**Finding the biaxial strain in its plane that gives SnSe (single layer) the minimum direct gap we want**

Our task is to find the biaxial strain in its plane at which SnSe (single layer) has a minimum direct gap of 0.86 eV, within 0.02 eV. We shall do this by running PBE calculations in VASP. Each calculation has to use one of the settings listed here: -2, -1, 0, +1 and +2 %.

At 0 %, the first run comes out at 1.02 eV. That is too high, and a single run cannot tell us which way to go, so we make a second run at +2 %. It gives 1.18 eV. A linear estimate from the last two runs points to about -2.0 %. The nearest setting we can use is -2 %, and it gives 0.87 eV. That falls within the tolerance, and the search is complete.

To sum up, the following table gathers the runs described so far, listed in the order in which they were done.

```
strain (%)	minimum direct gap (eV)
0	1.02
2	1.18
-2	0.87
```